Calculations with PBE in GPAW are used to find which of 15 films that contain oxygen has an electron affinity of 4.3 eV, within 0.1 eV. They are made for one candidate at a time. The geometry of each crystal comes from an earlier relaxation with PBEsol, which is a different method from the one used here.

The following table gives, for each candidate, the band gap obtained in earlier calculations.

```json
[
  {"candidate": "MgCdSnO4(010)", "crystal structure": "–", "film": "10 Å, Mg at the surface", "band gap (eV)": 1.37},
  {"candidate": "GeO2(0001)", "crystal structure": "P3_121", "film": "7.6 Å", "band gap (eV)": 2.85},
  {"candidate": "BAsO4(100)", "crystal structure": "I-4", "film": "9.0 Å", "band gap (eV)": 3.19},
  {"candidate": "GaInO3(10-11)", "crystal structure": "R-3", "film": "8.6 Å", "band gap (eV)": 1.30},
  {"candidate": "Ta3In3Se4O8(001)", "crystal structure": "–", "film": "8 Å, Se at the surface", "band gap (eV)": 0.40},
  {"candidate": "SiGeN2O(010)", "crystal structure": "Cc", "film": "11.3 Å", "band gap (eV)": 2.51},
  {"candidate": "Al2O3(0001)", "crystal structure": "R-3c", "film": "4.3 Å", "band gap (eV)": 3.38},
  {"candidate": "SnO2(001)", "crystal structure": "rutile", "film": "6.4 Å", "band gap (eV)": 0.90},
  {"candidate": "AlPO4(100)", "crystal structure": "I-4", "film": "10.1 Å", "band gap (eV)": 3.91},
  {"candidate": "GaPO4(110)", "crystal structure": "C222_1", "film": "5.0 Å", "band gap (eV)": 4.59},
  {"candidate": "GaNO4(100)", "crystal structure": "I-4", "film": "6.8 Å", "band gap (eV)": 2.50},
  {"candidate": "Li2GeO3(110)", "crystal structure": "Cmc2_1", "film": "9.5 Å", "band gap (eV)": 3.57},
  {"candidate": "YGaO3(001)", "crystal structure": "C2/m", "film": "12.0 Å", "band gap (eV)": 1.91},
  {"candidate": "ZrHfO4(100)", "crystal structure": "P2_1", "film": "15.1 Å", "band gap (eV)": 3.39},
  {"candidate": "SiO2(0001)", "crystal structure": "P3_121", "film": "12.7 Å", "band gap (eV)": 3.86}
]
```

In earlier results for films that contain oxygen, the crystals whose band gap is larger mostly have an electron affinity that is smaller. This trend guides the choice.

The search starts with SnO2(001). Its electron affinity is 6.0 eV. The result lies above the target. We therefore turn to a crystal with a larger band gap, namely GeO2(0001) (2.85 eV), and obtain 5.2 eV. To bring the value down, we move to a larger band gap and take SiO2(0001), at 3.86 eV. The calculation gives 4.3 eV. With this, the crystal that matches the target of 4.3 eV has been found.